### Finding the biaxial strain in the (010) plane that gives PdGe (Pnma) a chosen in-plane stress

The aim here is to find the biaxial strain in the (010) plane that gives PdGe (Pnma) an in-plane stress of 1.8 GPa, within 0.2 GPa. All runs use PET-MAD-S 1.6, in UPET. Runs are available only at -2, -1, +1 and +2 %.

The first setting is +1 %. It gives 1.0 GPa. The next run uses +2 % and gives 1.9 GPa. This choice follows from the last result, which was too low, and from the fact that more stretching needs more tensile stress. With this, the target is reached. Two runs were needed in total.